# Selecting among crystals of space group Pm by minimum direct gap

The aim here is to find which of 12 crystals of space group Pm has a minimum direct gap of 1.13 eV within 0.08 eV, calculating the minimum direct gap with rev-vdW-DF2 in Quantum ESPRESSO for one candidate at a time.

The mean atomic mass, already known for each candidate, is listed in the following table.

| candidate | mean atomic mass (u) |
|---|---|
| Ge4S3O | 50.34 |
| WTeS | 114.50 |
| SnPb3Te2Se2 | 144.18 |
| Pb4Bi4Te5Se5 | 149.87 |
| Pb8Te2Se5S | 146.23 |
| Cr3WO12 | 33.24 |
| AlBN2 | 16.45 |
| Ge8Te2Se3S3 | 73.08 |
| Ge3PbS4 | 69.17 |
| WSiSb2O8 | 48.62 |
| WMo3Te6Se2 | 116.27 |
| Ge4SeS3 | 58.21 |

Since earlier results for crystals of space group Pm mostly pair a higher mean atomic mass with a smaller minimum direct gap, candidates were chosen with this in mind.

Starting with SnPb3Te2Se2, the calculation yields 0.27 eV.

Since the result lies below the target, the next candidate has a lower mean atomic mass. It is WTeS, at 114.50 u, and it gives 0.74 eV.

The value is too low, which points to a crystal with a lower mean atomic mass, and Ge8Te2Se3S3, whose mean atomic mass is 73.08 u, yields 0.38 eV.

The result for Ge8Te2Se3S3 moved away from the target, against the rule of thumb, so the mean atomic mass is evidently not all that counts. The search goes on. As the result falls short of the target, Cr3WO12, with a lower mean atomic mass of 33.24 u, is calculated next and gives 1.33 eV.

A linear estimate from the two latest results places the target near a mean atomic mass of 41.63 u, so WSiSb2O8, whose mean atomic mass of 48.62 u is the closest among those remaining, is next. It gives 2.21 eV.

With WSiSb2O8, the value moves away from the target rather than toward it, so the mean atomic mass cannot be the whole story. The search therefore continues. Being too high, the result leads to Ge3PbS4, a candidate with a higher mean atomic mass of 69.17 u. Its calculation gives 1.20 eV.

This crystal meets the target within the tolerance and ends the search.